The search covers 10 crystals of space group P2_13 and seeks a maximum instantaneous d-shell moment of 1.45 μB, within 0.03 μB. Each step is one PBEsol+DMFT calculation in w2dynamics. All calculations use structures relaxed earlier with r2SCAN. The DMFT results are for the paramagnetic state at 600 K.

Table: maximum lasting d-shell moment for each candidate, from earlier calculations.

| candidate | max. lasting moment of a d shell (μB) |
|---|---|
| RuGe | 0.085 |
| CoGe | 0.124 |
| RhSn | 0.029 |
| VGe | 0.192 |
| MoGe | 0.158 |
| AlNi | 0.042 |
| FeGe | 0.862 |
| AlCo | 0.225 |
| LaRhSi | 0.034 |
| FeSi | 0.291 |

For crystals of space group P2_13, a larger maximum lasting d-shell moment has mostly gone with a larger maximum instantaneous d-shell moment in earlier results, and the choice follows this.

1. The first candidate is MoGe. Its maximum instantaneous d-shell moment comes out as 1.77 μB.
2. To lower the result, the next crystal has a smaller maximum lasting d-shell moment: RhSn, 0.029 μB, giving 1.14 μB.
3. A straight line through the last two results puts the target at a maximum lasting d-shell moment of about 0.092 μB. Of those left, RuGe (0.085 μB) is nearest and gives 1.47 μB.

With this result the target 1.45 μB is met, and this crystal is the answer.